We determine at what biaxial strain in the (0001) plane the minimum direct gap of ZnBeS2 (R3m) comes to 3.091 eV within a tolerance of 0.006 eV. The calculations are carried out with PBEsol in the unnamed code. Only the settings 0, +1, +2 and +3 % are admissible in the runs, which means that the search proceeds over these values alone.

The search opens with a run at 0 %, which gives 3.200 eV.

With the first run placed at the outermost setting and its result above the target, every remaining candidate lies on one side. The next step is +1 %, and it gives 3.186 eV.

Since the previous step was in the right direction but too short, we proceed to +2 %, where the result is 3.147 eV.

Fitting a straight line to the last two results suggests a setting of about +3.4 %. The run at +3 %, which is closest to this estimate, gives 3.088 eV.

The target of 3.091 eV is thus met within the tolerance, which concludes the search.